The question here is which of 15 single layers has an electron affinity of 1.33 eV, within 0.09 eV. We calculate the electron affinity one candidate at a time, with PBE+D3(BJ) in GPAW.

Here is the band gap for each candidate, as found in earlier calculations.

| candidate | band gap (eV) |
|---|---|
| Pd3P2S8 | 1.78 |
| SrPbI2Br2 | 2.82 |
| CdBiClO2 | 3.16 |
| Ga2In2TeS3 | 1.16 |
| HfTiSe2S2 | 0.00 |
| Mo3Se2S4 | 1.67 |
| WMo2Se4S2 | 1.61 |
| Pt3SnSe6S2 | 0.87 |
| CuCl | 2.56 |
| HfS3 | 1.05 |
| NaBH4O4 | 4.69 |
| LiHf2CuSe5 | 0.39 |
| TiSn2Se2S4 | 0.27 |
| ScBiS3 | 2.11 |
| Cr2SiGeTe6 | 0.29 |

For single layers, earlier calculations suggest that as band gap rises, electron affinity tends to fall. The choice of the next candidate follows this trend.

First up is TiSn2Se2S4. The calculation gives an electron affinity of 5.74 eV.

We need to come down, so we try CdBiClO2, whose band gap of 3.16 eV is larger. The calculation gives 3.74 eV.

That is too high, so we move to a crystal with a larger band gap: NaBH4O4, at 4.69 eV. It gives 1.28 eV.

This crystal meets the target within the tolerance. The search took three runs in total.